# Biaxial strain in the (001) plane needed for a chosen minimum direct gap in LaTaO4 (Cmc2_1)

At what biaxial strain in the (001) plane does the minimum direct gap of LaTaO4 (Cmc2_1) reach 3.41 eV, within 0.01 eV? Calculations with PBE+rVV10L in VASP were used to find out. Structures were relaxed with PBEsol first, and the properties were then calculated on those fixed structures with a different method. Calculations are available only at the following settings: 0, +1.2, +2.4 and +3.6 %.

At 0 %, the starting point, the result is 3.44 eV.

The first run sat at one end of the available settings and its value came out too high. That leaves only the settings on one side, so the next run uses +2.4 %, which gives 3.38 eV.

A straight-line estimate through the last two runs lands at about +1.2 %. Since +1.2 % is the nearest available setting, that was run next, giving 3.40 eV.

The search is finished: the result lies within the tolerance, reached in three runs.

The following table gathers the runs described above, listed in the sequence in which they were made.

| strain (%) | minimum direct gap (eV) |
|---|---|
| 0 | 3.44 |
| 2.4 | 3.38 |
| 1.2 | 3.40 |